## Searching crystals that contain platinum for a given formation energy

Among 11 crystals that contain platinum, we look for one with a formation energy of -1.06 eV/atom, within 0.08 eV/atom, calculating each candidate separately with PBE+U in VASP. For every candidate, the mean atomic mass is known in advance and given below.

```
candidate               mean atomic mass (u)
EuIn2Tl2Pt4 (P6_3/mmc)                   175
GdPt3IrAs6 (C2/c)                        126
EuPt4Sn4 (P6_3/mmc)                      156
NaCoPtF6 (P4_2nm)                         43
Li4EuPt (Pmma)                            62
Gd4ZnPt (F-43m)                          148
Sr7NiPt2O12 (R32)                         57
Sr8VPt3O16 (I-4)                          57
GdPt2Si2 (P4/nmm)                        121
MnAgPtF6 (Cc)                             52
Gd2Pt3Ge2 (Pbam)                         149
```

For crystals that contain platinum, earlier results suggest that the mean atomic mass and the formation energy tend to rise together. Candidates with a higher mean atomic mass are therefore expected to have a higher formation energy.

The first candidate is MnAgPtF6, and its formation energy comes out as -1.89 eV/atom. The result lies below the target. The next candidate therefore has a higher mean atomic mass: GdPt2Si2, at 121 u, which gives -1.07 eV/atom. This is the crystal that was sought, and no further candidates need to be checked.